The question here is the strain along the line at right angles to a shortest lattice vector under uniaxial stress at which TaSnS4 (single layer) attains a work function of 5.77 eV, within 0.01 eV, and it is answered by calculations with LDA in VASP. Structural relaxation preceded these calculations and was done with PBEsol. Runs could be performed at -1.5, -0.75, 0, +0.75 and +1.5 % and at no other settings.

Starting at +0.75 %, the value obtained is 5.74 eV. This is too low, and one run does not show which way to go, so a second run is made at 0 %. It gives 5.71 eV. The last two runs, joined by a straight line, point to about +1.50 %. The closest available setting, +1.5 %, gives 5.77 eV. Since this is within the tolerance of the target value, the search was complete after three runs.